The aim of this search is to find the pressure at which the volume per atom of TiB2 (P6/mmm) reaches 8.417 Å³, within 0.010 Å³. Each setting is checked by a calculation with PBE in ABINIT 10.8.3. The available settings are 0, 2.5, 5 and 7.5 GPa, and runs at any other setting are not possible.

At 7.5 GPa, the starting point, the result is 8.339 Å³. The value obtained so far is too low. Because pressure lowers the volume per atom, the search moves to 5 GPa, which gives 8.415 Å³. This meets the target within the allowed tolerance, and the search ends with two runs in total.